### Finding the strain along [111] under uniaxial stress that gives BaZrO3 (cubic perovskite) a target band gap

We look for the strain along [111] under uniaxial stress at which BaZrO3 (cubic perovskite) has a band gap of 5.64 eV, within 0.01 eV, and run PBE0@PBE calculations in GPAW 26.7.0 to find it. A prior relaxation with LDA provides the crystal structures for these calculations. For this question, the data set offers runs at 0, +0.8, +1.6 and +2.4 % and nowhere else.

The search begins at 0 %, which gives 5.80 eV. A value that is too high at the outermost setting leaves only one direction open. The search therefore tries +0.8 % next and obtains 5.75 eV.

Drawing a straight line through the last two results, we expect the target at about +2.56 %. The run at +2.4 %, the nearest option, yields 5.65 eV. This lies within the tolerance, so the search stops.